Adjustment of the minimum direct gap of MgZnCd2S4 (Cm) by variation of the thickness of a film with (010) faces

The minimum direct gap of MgZnCd2S4 (Cm) is to be brought to 2.55 eV, within 0.03 eV, by choice of the thickness of a film with (010) faces. Runs at several settings are calculated with PBEsol+D3 in SIESTA. All structures had been relaxed beforehand, with PBEsol. Runs can be performed at the following settings only: 4, 6, 8 and 10 Å.

At 10 Å, a value of 2.38 eV is found in the first run. Too low a value was returned by the first run, made at an extreme setting. This left settings on a single side, of which 8 Å was taken next. It gave 2.54 eV. This result is accepted, as it falls within the tolerance of the target. The search required two runs.